Crystals of space group Pn-3m: search for a prescribed volume per atom

Among 12 crystals of space group Pn-3m, which one has a volume per atom of 29.49 Å³, to within 1.00 Å³? Candidates are calculated one after the other with PBE in the unnamed code.

The known values of mean atomic mass for the candidates are given below.

| candidate | mean atomic mass (u) |
|---|---|
| Pb2O | 143.5 |
| Li3O2 | 10.6 |
| Al3As2 | 46.2 |
| CsGe2 | 92.7 |
| Te2O | 90.4 |
| B2Te | 49.7 |
| TaSi2 | 79.0 |
| MoSb2 | 113.2 |
| B2N | 11.9 |
| Pt2Te | 172.6 |
| Ga2H | 46.8 |
| Si2Se | 45.0 |

The selection of candidates is guided by earlier results for crystals of space group Pn-3m, in which a higher mean atomic mass mostly goes with a larger volume per atom.

The first candidate is B2Te, whose volume per atom comes out as 19.71 Å³. This is too low, so a crystal with a higher mean atomic mass is chosen next: TaSi2, with a mean atomic mass of 79.0 u. It gives 30.05 Å³. The value agrees with the target of 29.49 Å³ within the tolerance, so this crystal is the one being looked for.